# Search over pressure for a target minimum direct gap of NaLiNb2O6 (R3)

The aim was to find the pressure at which the minimum direct gap of NaLiNb2O6 (R3) reached 3.281 eV, within 0.006 eV. Each run was a revPBE calculation in Quantum ESPRESSO. Before these calculations, all structures were relaxed with PBEsol. Only 0, 2, 4 and 8 GPa were available as settings for the runs.

The first run, at 0 GPa, gave 3.236 eV. Starting from an extreme setting gave a value that was too low. With every remaining setting on one side, 2 GPa was tried next, and the result was 3.264 eV. From the last two runs, a linear estimate placed the target near 3.2 GPa. The closest setting that could be used was 4 GPa, where the value was 3.295 eV. Between the adjacent settings 2 GPa and 4 GPa, the result passed through 3.281 eV without either value landing within the tolerance. The recorded best was 4 GPa, with 3.295 eV. On a straight line between the two results, the target would be reached at about 3.1 GPa.